A search was made for the share of Al replaced by Ga that brought the Debye temperature of Al2AsP (Pmn2_1) to 422 K, within 4 K, using calculations with PET-OMAD-S in UPET. No settings other than 0, 25, 50, 75 and 100 % could be used for the runs.

Starting at 75 %, the calculation gave a value of 364 K.
Being too low, the result called for a second run, since one run alone did not indicate the direction. At 25 %, the value was 400 K.
Although the previous step moved towards the target, it fell short, and a run at 0 % followed. The result was 424 K.
This met the target of 422 K within the tolerance, and no further runs were made.